Aim: find the biaxial strain in the (100) plane at which HfO2 (P4_2/nmc) has a volume per atom of 11.095 Å³, within 0.030 Å³. Calculations with PBEsol in the unnamed code. Available settings for the runs: -2.4, -1.2, 0, +1.2 and +2.4 %. No other values can be run.

Run 1, at 0 %, gives 10.955 Å³. With the value too low, +2.4 % is taken next, since stretching a crystal usually gives it more volume. Obtained: 11.272 Å³.

Straight-line estimate: +1.1 %. Next run at the nearest available setting, +1.2 %. Result 11.113 Å³. That meets the target 11.095 Å³ within tolerance. Search stopped after three runs.